**A crystal with the chosen change in volume per atom among point defects in crystals that contain arsenic**

I am looking for a crystal among 9 point defects in crystals that contain arsenic whose change in volume per atom is -3.07 %, within 0.30 %. Each candidate is calculated in turn with LAK in VASP. For each candidate, the table below lists the distance to the site's neighbours from earlier calculations.

| candidate | crystal structure | defect | mean distance to neighbours (Å) |
|---|---|---|---|
| AlInAsP | R3m | Ge-doped, cell of 32 atoms | 2.5845 |
| AlGa4InAs6 | P3m1 | 16.7% S | 2.4701 |
| Al3Ga3AsP5 | Pmm2 | Sn-doped, cell of 24 atoms | 2.6310 |
| Ga4SbAs3 | R3m | 25% Si | 2.4775 |
| TiAs | P6_3/mmc | Sb-doped, cell of 32 atoms | 2.7356 |
| In2SbAs | P-4m2 | 25% Zn | 2.6100 |
| GaAs | zinc blende | 12.5% Sb | 2.7423 |
| Nb3AsP2 | Cm | 25% C | 2.4295 |
| GaIn3SbAs3 | Pmm2 | 16.7% Te, +1% biaxial strain in the (001) plane | 2.8554 |

For point defects in crystals that contain arsenic, those whose distance to the site's neighbours is larger have mostly had a change in volume per atom that is larger as well, according to earlier results. That guides which candidate comes next. I start with Sb-doped TiAs, which gives 1.78 %. Too high, so I pick Ge-doped AlInAsP, whose distance to the site's neighbours is smaller at 2.5845 Å. Its result is 0.99 %. Above target. The next choice is Nb3AsP2 with 25% C, with a smaller distance to the site's neighbours of 2.4295 Å, giving -2.98 %. So this is the crystal that fits the target of -3.07 %. The search ends after three runs.